**Biaxial strain in the (001) plane as a handle on the density of Si2GeC (P-4m2)**

Here's the question: at which biaxial strain in the (001) plane does the density of Si2GeC (P-4m2) reach 3.968 g/cm³, to within 0.010 g/cm³? We answer it with r2SCAN calculations in VASP. Here the choice is fixed in advance: a run is possible at -2, -1, 0, +1 and +2 % and at no other setting.

We start at +2 % and get 3.776 g/cm³. Here is the reasoning. The value is too low, and stretching a crystal usually lowers its density. Following that, we pick +1 % and get 3.826 g/cm³. From a linear estimate based on the last two runs, the target should be near -1.8 %, so the next run is at -2 %, the nearest available, giving 3.973 g/cm³. Here the result is inside the tolerance, and the search is done after three runs.